Finding the strain along [0001] under uniaxial stress that gives Lu (hcp) a chosen Fermi velocity

For Lu (hcp), the task is to find the strain along [0001] under uniaxial stress at which the Fermi velocity equals 3.47 ×10⁵ m/s to within 0.02 ×10⁵ m/s. The runs below are WC calculations done in FLEUR. Note the two steps: the structures were relaxed with PBEsol, and the properties were calculated afterwards with a different method. The set of allowed settings is limited to -2, -1, 0, +1 and +2 %.

We start at 0 %. This gives 3.35 ×10⁵ m/s. The value is below the target. With only one run, the direction is not yet known, so we try +1 % next, which gives 3.24 ×10⁵ m/s. A linear estimate from the last two runs puts the target near −1.1 %. The nearest setting we can use is −1 %. It gives 3.46 ×10⁵ m/s. Since this is close enough to 3.47 ×10⁵ m/s, the search is complete.